## MgPt (P2_13): setting the density by varying the biaxial strain in the (001) plane

At which biaxial strain in the (001) plane does the density of MgPt (P2_13) come to 11.148 g/cm³, within 0.007 g/cm³? This was determined from PBE calculations in VASP. Apart from -1.5, -1, -0.5 and 0 %, no settings are accessible to the runs.

At 0 %, a value of 11.058 g/cm³ is obtained.

The value so far is too low. Since stretching a crystal usually lowers its density, the next run uses -1 %, which gives 11.152 g/cm³. That lies within the tolerance, and no further runs were needed.